## Finding a crystal with a set band gap among crystals with the spinel structure

The target is a band gap of 6.72 eV, within 0.20 eV. The candidates are 10 crystals with the spinel structure. Each run uses HSEsol in VASP on one candidate. These calculations start from structures relaxed with PBEsol.

Each candidate appears below with its known mean atomic mass.

```
candidate  mean atomic mass (u)
MnAl2O4                      25
Mg2SiO4                      20
Lu2HgS4                      97
Lu2MgS4                      72
Mg2SiS4                      29
Mg2SiSe4                     56
V2CuS4                       42
Cr2CdSe4                     76
MnGa2O4                      37
Cr2CuS4                      42
```

Within crystals with the spinel structure, the band gap is mostly smaller where the mean atomic mass is higher. This rule from earlier results directs the search. Candidate 1 is Mg2SiSe4, with a band gap of 0.88 eV. The result is too low. So the search turns to a lower mean atomic mass. The choice is MnAl2O4, at 25 u. Its result is 4.51 eV. This is below the target. The next crystal is Mg2SiO4, whose mean atomic mass of 20 u is lower. It gives 6.83 eV. Mg2SiO4 meets the target with 6.83 eV. The search took three runs.